Among 8 crystals of space group Pm, we look for a band gap of 2.071 eV, allowing 0.080 eV. Candidates are calculated one after another with r2SCAN in GPAW 26.7.0. The geometries used here come from earlier relaxations with PBE.

The candidates and their known mean atomic mass are as follows.

```
candidate,mean atomic mass (u)
CsK3Ag2Bi2,110.5
Si3Ge3N8,29.6
NiPdPt4Si3,114.4
AlGa2InAs2N2,57.4
Ca2ZnGe3H2,45.7
Ga2BP3,40.5
Al2GaBAs4,54.3
Al2Ga3InP6,47.0
```

Among crystals of space group Pm, a higher mean atomic mass has mostly gone with a smaller band gap in earlier results. We use this to pick candidates. The first result, for Si3Ge3N8, is 3.636 eV. The value is above the target. The next candidate should have a higher mean atomic mass. AlGa2InAs2N2 has 57.4 u, and it gives 0.000 eV. Fitting a straight line to the last two results gives a mean atomic mass near 41.6 u. Running Ga2BP3, at 40.5 u, yields 1.031 eV. The search ends without a hit. Going by the results so far and the rule we followed, the mean atomic mass of the wanted crystal should lie between 29.6 u and 40.5 u. None of the untried candidates meets this. For reference, the nearest result was 1.031 eV, for Ga2BP3.